Search of crystals of space group Cc for a given band gap

Among 10 crystals of space group Cc, one with a band gap of 4.37 eV, within 0.10 eV, is sought. Candidates are calculated one at a time with PBE in GPAW 26.7.0. Before these calculations, each structure was relaxed with r2SCAN.

Each candidate's mean atomic mass is known beforehand and listed below.

```
candidate  mean atomic mass (u)
AlGaInAs3                    73
Si5GeN8                      23
SnSeS                        77
LiAsSe2                      60
ZnInSiN3                     42
GeO2                         35
YZnSiN3                      37
SnO2                         50
SiGeSnS6                     46
Si3Ge3N8                     30
```

For crystals of space group Cc, earlier results link a higher mean atomic mass mostly to a smaller band gap. The search uses this to choose candidates.

1. The search starts with YZnSiN3, whose band gap comes out as 2.20 eV.
2. The result is too low, so Si5GeN8 follows, with a lower mean atomic mass of 23 u. It yields 4.33 eV.

The value falls inside the tolerance, so the search stops with this crystal.